Below, 9 crystals of four elements are examined one at a time until one has a band gap within 0.100 eV of 1.454 eV. Each band gap is calculated with SCAN in GPAW. The structures used here are not relaxed with the same method. They were relaxed earlier with PBE. For all candidates the mean atomic mass is already known. It is listed here.

| candidate | mean atomic mass (u) |
|---|---|
| Rb2K2Se3S3 (Cm) | 58.2 |
| KTaAg2S4 (I-42m) | 70.5 |
| K2TaSbO6 (Fm-3m) | 47.7 |
| Ga10SbAsP8 (Pm) | 57.1 |
| MgCu3Se2S2 (P3m1) | 54.6 |
| TaNbAsP (Imm2) | 94.9 |
| SrCaZr2O6 (P4/mmm) | 40.6 |
| LiZnFe2As2 (P4mm) | 55.6 |
| Be3HgSeS3 (P3m1) | 50.3 |

Earlier results for crystals of four elements show that those with a higher mean atomic mass mostly have a smaller band gap. This guides the choice of the next candidate.

Starting with TaNbAsP, we obtain 0.000 eV.

The value lies below the target. The next candidate, KTaAg2S4, has a lower mean atomic mass of 70.5 u and yields 1.495 eV.

This crystal is the one the search was for. It took two runs to find it.